The aim is to find the pressure at which MgSn5O6 (Cm) reaches a mean nearest-neighbour distance of 2.1247 Å, to within 0.0020 Å. We use SevenNet-l3i5+D3(BJ) calculations, run in SevenNet 0.13.0. The workflow supports runs at 0, 3, 6 and 9 GPa and at no other settings.

The starting point is 0 GPa, with a result of 2.1398 Å. So far the result is too high. We know that pressure usually brings the atoms closer together, and that points the search toward 3 GPa. The run with 3 GPa gave 2.1247 Å. That is within the tolerance, so the search stops here.